Which of the crystals of space group F-43m has the density we want

Out of 12 crystals of space group F-43m, we want the one with a density of 2.102 g/cm³, give or take 0.200 g/cm³. Each candidate gets its own PBEsol+U run in Quantum ESPRESSO 7.5.

We don't have to calculate the mean atomic mass. It's already known for every candidate:

| candidate | mean atomic mass (u) |
|---|---|
| SiGeO4 | 27 |
| SrMgHfTiO6 | 43 |
| SrLaTaZnO6 | 57 |
| CsRbKCrF6 | 42 |
| BaSrHfTiO6 | 55 |
| TiSiO4 | 23 |
| TiGeO4 | 31 |
| SnSiO4 | 35 |
| BaSrTiSnO6 | 49 |
| MgHfTiPbO6 | 55 |
| ZrSiO4 | 31 |
| HfSiO4 | 45 |

Earlier results on crystals of space group F-43m tell us something. Mean atomic masses and densities mostly rise together there. A higher mean atomic mass points to a higher density. That guides the search.

First candidate: SnSiO4. Result: 2.605 g/cm³. Above target. Next is ZrSiO4, whose mean atomic mass is lower, at 31 u. We get 2.181 g/cm³. That is within the tolerance of the target. So we have found it, after two runs.